Question: at which biaxial strain in the (0001) plane does the density of GaInSbP (P3m1) reach 4.856 g/cm³, within 0.008 g/cm³? We answer it with calculations using PBE in SIESTA. The available settings are -0.5, 0, +0.5 and +1 %. There are no runs at any other setting.

The first run is at 0 % and gives 4.910 g/cm³. Current value: too high. The physics says that stretching a crystal usually lowers its density, so the next setting is +0.5 %, and it yields 4.872 g/cm³. Same direction, one step further: +1 %, with 4.833 g/cm³. No available setting hits 4.856 g/cm³ within the tolerance. The two neighbours +0.5 % and +1 % bracket it, and of these +0.5 % is closer, at 4.872 g/cm³. Linear interpolation between them puts the target at about +0.71 %.

For reference, the runs just described, in the order they were carried out:

```
strain (%)  density (g/cm³)
0                     4.910
0.5                   4.872
1                     4.833
```